Finding a crystal with a target minimum optical phonon frequency among crystals of space group Imm2

The task: among 13 crystals of space group Imm2, find one with a minimum optical phonon frequency of 112.19 cm⁻¹, within 3.00 cm⁻¹. Each candidate takes a MACE-MPA-0 calculation in MACE, run one after another.

From earlier calculations we already know the bulk modulus for each candidate:

```
candidate    bulk modulus (GPa)
GeSnPb4C4                  72.4
AlGa2Sb3                   50.8
AlGaBP3                    87.5
CdCu3Sn2O8                104.8
Ga2In3SbAs4                51.3
Ga3Fe3N4Cl4                80.9
Al5P3N2                   106.3
YSc3InN5                  178.4
Zr2Si3O10                  47.3
Al5As4P                    87.2
In4BAsP4                   72.8
NiPtRuSi6                 154.0
AlGaInP3                   82.8
```

For crystals of space group Imm2, earlier results suggest that the minimum optical phonon frequency is mostly higher when the bulk modulus is higher. We let this guide the search. Starting with In4BAsP4, we get a minimum optical phonon frequency of 35.22 cm⁻¹. Too low. We pick a crystal with a higher bulk modulus, YSc3InN5 (178.4 GPa), and get 109.50 cm⁻¹. That matches 112.19 cm⁻¹ closely enough, and we have found our crystal.